### A target formation energy among crystals of space group I-42m that contain phosphorus

One at a time, 10 crystals of space group I-42m that contain phosphorus are calculated with PET-OMat-S in UPET 0.3.1 until one shows a formation energy of -0.321 eV/atom, within 0.030 eV/atom. Earlier calculations provide the mean nearest-neighbour distance for every candidate, as collected in the following table.

```
candidate	mean nearest-neighbour distance (Å)
W3P	2.48
Au3PTe4	2.66
Al2Ga2PN3	2.01
Ag3PTe4	2.64
Ga3InP4	2.41
AlGa3P4	2.38
In4As3P	2.63
Al2Ga2P3N	2.14
Li3PS4	2.21
NaAg2PS4	2.29
```

Earlier results for crystals of space group I-42m that contain phosphorus show that those with a larger mean nearest-neighbour distance mostly have a higher formation energy, which guides the choice among these candidates.

1. For Au3PTe4, the first candidate, the result is 0.026 eV/atom.
2. With the result above the target, AlGa3P4 is chosen for its smaller mean nearest-neighbour distance of 2.38 Å. It gives -0.473 eV/atom.
3. Taking a straight line through the last two results, a mean nearest-neighbour distance of about 2.47 Å should meet the target. This makes W3P, at 2.48 Å, the next choice, and it gives -0.094 eV/atom.
4. By a linear estimate from the last two results, the target corresponds to a mean nearest-neighbour distance of about 2.42 Å. The closest remaining candidate, Ga3InP4 at 2.41 Å, gives -0.362 eV/atom.

The search ends here without a suitable crystal. Its guiding rule, applied to the results obtained so far, points to a mean nearest-neighbour distance between 2.41 Å and 2.48 Å, yet no remaining candidate lies in this interval. Closest was Ga3InP4, with -0.362 eV/atom.